Screening films that contain oxygen by electron affinity

Among 13 films that contain oxygen, we look for an electron affinity of 1.66 eV, within 0.20 eV. Calculations with SCAN in VASP test the candidates one after another. Structure relaxation was done separately, with LDA. The band gap of every candidate is known from earlier calculations. Here they are.

```
candidate      crystal structure                     film  band gap (eV)
MgCd3O4(110)                   –  14 Å, Mg at the surface            0.7
Ag6SeO2(111)                   –   8 Å, Se at the surface            1.2
SnSiO4(010)                 Cmmm                   12.8 Å            2.1
HfGeO4(100)                 Cmmm                   12.9 Å            1.8
YClO(101)                 P4/nmm                    9.9 Å            4.8
Ag2O(111)                      –    8 Å, O at the surface            0.8
CdO(110)                       –  14 Å, Cd at the surface            0.5
TaNO(001)                 P2_1/c                    7.6 Å            2.1
AlGaO3(100)                 C2/m                   11.5 Å            3.9
ZrO2(100)               P4_2/nmc                   10.7 Å            3.9
ScInO3(11-20)                R3c                    5.4 Å            2.7
TiSiO4(010)                 Cmmm                   15.6 Å            1.3
Ta2O5(110)                  Cmmm                   11.0 Å            2.8
```

We can use a trend here. Earlier results for films that contain oxygen show that the electron affinity is mostly smaller where the band gap is larger. This points to the next candidate.

For ScInO3(11-20), the first candidate, the calculation gives 3.51 eV.

Above target, so the search turns to a larger band gap. AlGaO3(100) has 3.9 eV and gives 3.15 eV.

Too high. We move to a larger band gap and pick YClO(101) (4.8 eV). The result is 1.78 eV.

The result matches 1.66 eV within the tolerance. The search among the crystals stops here.